Of 10 films with (11-20) faces, one is sought whose surface energy comes to 0.64 J/m², within 0.03 J/m². Each candidate is calculated in turn with r2SCAN in VASP 6.6.1. The mean nearest-neighbour distance of each candidate is known from earlier calculations and is listed below.

```
candidate        crystal structure    film  mean nearest-neighbour distance (Å)
Ga2PN(11-20)                   R3m   5.3 Å                                2.009
Cs2O(11-20)                   R-3m  14.4 Å                                2.747
Al2SbP(11-20)                  R3m   8.3 Å                                2.419
ZnCdO2(11-20)                  R3m   3.4 Å                                1.902
HgCdTe2(11-20)                 R3m   7.0 Å                                2.793
YTeCl(11-20)                P6_3mc   4.2 Å                                2.703
In2AsP(11-20)                  R3m   4.2 Å                                2.521
NaLuS2(11-20)                 R-3m   5.8 Å                                2.642
MgCdSe2(11-20)                R-3m   7.9 Å                                2.596
Al2GaAs3(11-20)               P3m1   6.0 Å                                2.437
```

The search is guided by a trend seen in earlier results for films with (11-20) faces: where the mean nearest-neighbour distance is larger, the surface energy is mostly lower.

For the first candidate, ZnCdO2(11-20), the surface energy comes out as 0.69 J/m².

This is too high, so the next candidate has a larger mean nearest-neighbour distance: Al2SbP(11-20), at 2.419 Å. It gives 0.65 J/m².

Its result meets the target of 0.64 J/m² within the tolerance, and the search among the crystals ends.